8 films with (010) faces that contain sulfur are candidates. Goal: surface energy 0.570 J/m² within 0.020 J/m². The surface energy of each is computed in turn with MACE-MPA-0+D3(BJ) in MACE 0.3.16. For each candidate, the mean nearest-neighbour distance is already available from earlier calculations. Values are listed below.

```
candidate       crystal structure    film  mean nearest-neighbour distance (Å)
Cd4Te2SeS(010)                 Cm   8.8 Å                                 2.62
BiSI(010)                    Pnma   6.2 Å                                 2.72
InCuSeS(010)                   Cc   8.1 Å                                 2.35
Cu2GeS3(010)                   Cc   5.7 Å                                 2.23
SrSO3(010)                 P2_1/m   5.3 Å                                 1.74
BaS2(010)                    C2/c   4.8 Å                                 2.42
CdSbS2Br(010)                C2/m   3.9 Å                                 2.54
InS(010)                     Pnnm  21.3 Å                                 2.55
```

The choice relies on earlier results for films with (010) faces that contain sulfur: where the mean nearest-neighbour distance is larger, the surface energy is mostly lower.

1. Candidate 1, InS(010): surface energy 0.845 J/m².
2. Above target. BiSI(010), whose mean nearest-neighbour distance is larger at 2.72 Å, gives 0.554 J/m².

This crystal is the one sought. Search complete.